Calculations with PBEsol in VASP are made for one candidate after another, to find which of 11 films with (11-20) faces that contain phosphorus has an ionisation energy of 5.86 eV within 0.04 eV.

Values of mean nearest-neighbour distance from prior calculations are available for all candidates:

```
candidate,crystal structure,film,mean nearest-neighbour distance (Å)
Al4AsP3(11-20),R3m,9.8 Å,2.36
AlP(11-20),wurtzite,7.7 Å,2.33
Ga2InP3(11-20),P3m1,5.9 Å,2.37
Ga2SbP(11-20),P3m1,6.1 Å,2.41
AlIn2Sb2P(11-20),P3m1,6.5 Å,2.61
AlGa3As2P2(11-20),R3m,9.8 Å,2.37
Al4SbAs2P(11-20),R3m,10.2 Å,2.44
In3SbPN(11-20),P3m1,8.1 Å,2.38
Al4GaSb4P(11-20),R3m,8.5 Å,2.56
AlBPN(11-20),R3m,4.7 Å,1.69
Al2PN(11-20),R3m,3.4 Å,1.93
```

The choice is guided by earlier results for films with (11-20) faces that contain phosphorus: in these, a larger mean nearest-neighbour distance mostly accompanies a lower ionisation energy.

Starting with Al4GaSb4P(11-20), the result is 4.93 eV. As the value is below the target, Al2PN(11-20) is tried next, having a smaller mean nearest-neighbour distance (1.93 Å). It yields 5.92 eV. Since the result is too high, AlP(11-20) is chosen next for its larger mean nearest-neighbour distance of 2.33 Å. The result is 5.87 eV. With the target at 5.86 eV, this result is close enough, and the search concludes with this crystal.